We search 10 crystals with the zinc-blende structure for a band gap of 1.2 eV, allowing 0.1 eV. One candidate at a time is calculated with PBEsol in VASP. Each candidate comes with its mean atomic mass, which is already known:

```
candidate  mean atomic mass (u)
MoBi                     152.47
HgSe                     139.78
MgSe                      51.64
BeSe                      43.99
ZnS                       48.72
NaI                       74.95
AgI                      117.39
BiS                      120.52
CaSe                      59.52
HfGe                     125.56
```

For crystals with the zinc-blende structure, earlier results link mean atomic mass and band gap: where the mean atomic mass is higher, the band gap is mostly smaller. This trend guides the choice.

Starting with NaI, the band gap comes out as 3.7 eV. The value exceeds the target. A crystal with a higher mean atomic mass is next, MoBi with 152.47 u, and it gives 0.0 eV. From a straight line through the two latest results, the target lies at a mean atomic mass of roughly 127.33 u. We take HfGe, with 125.56 u, and obtain 0.1 eV. Below the target: the next choice is AgI, with a lower mean atomic mass of 117.39 u, giving 1.2 eV. This is the crystal sought. It was found after four runs.